Searching crystals that contain palladium for a target elastic constant C44

We want to find, among 10 crystals that contain palladium, one with an elastic constant C44 of 62 GPa give or take 2 GPa. Each candidate is calculated in turn using VASP with r2SCAN+rVV10.

Earlier calculations give the mean nearest-neighbour distance of all candidates, collected in the following table.

| candidate | mean nearest-neighbour distance (Å) |
|---|---|
| Au3Pd (P-6m2) | 2.840 |
| PdBi2 (I4/mmm) | 2.965 |
| Ag3Pd (P-6m2) | 2.829 |
| Zr2Pd (I4/mmm) | 2.892 |
| HgPd3 (Cu3Au type) | 2.830 |
| InCuAgPd (F-43m) | 2.742 |
| Al2AuPd (Heusler) | 2.686 |
| CuPd (CsCl type) | 2.574 |
| Hf2Pd (I4/mmm) | 2.861 |
| CuAgPdSn (F-43m) | 2.752 |

In earlier results for crystals that contain palladium, the elastic constant C44 was mostly lower where the mean nearest-neighbour distance was larger. We use that to pick the next candidate. Our first calculation is for InCuAgPd, with a result of 66 GPa. We need to come down, so we try CuAgPdSn, whose mean nearest-neighbour distance of 2.752 Å is larger. The calculation gives 62 GPa. This is the crystal we were looking for, and the search ends here.